### Which pressure sets the change in volume per atom of W4TeSe4S3 (P3m1) to a given value

The aim is the pressure at which W4TeSe4S3 (P3m1) has a change in volume per atom of −2.0 % (tolerance 0.1 %). Runs were done with r2SCAN+D3(BJ) in GPAW. The setting can only take the values 0.5, 1, 1.5 and 2 GPa.

First run, at 2 GPa: −3.7 %.

Result of the first run is too low, and it was taken at the outermost setting. The search therefore continues on the only side left, with 1 GPa, giving −2.0 %. That is close enough to −2.0 % to be within the tolerance, so no further runs are needed.